Determination of the biaxial strain in the (100) plane at which Zn5Se3S2 (I-4m2) attains a given band gap

The band gap of Zn5Se3S2 (I-4m2) is to be brought to 1.89 eV, with a tolerance of 0.01 eV, by varying the biaxial strain in the (100) plane. All values are obtained from r2SCAN calculations in VASP 6.6.1. Prior to these calculations, each crystal structure was relaxed with PBE. It is assumed that runs are possible at 0, +0.5, +1 and +1.5 % and at no other settings.

At 0 %, the calculation yields 1.95 eV. A result that is too high was obtained at the extreme setting used first. Hence only the settings on the remaining side need be considered. With +0.5 %, the value 1.89 eV is found. Since this lies within the tolerance, no further run is needed.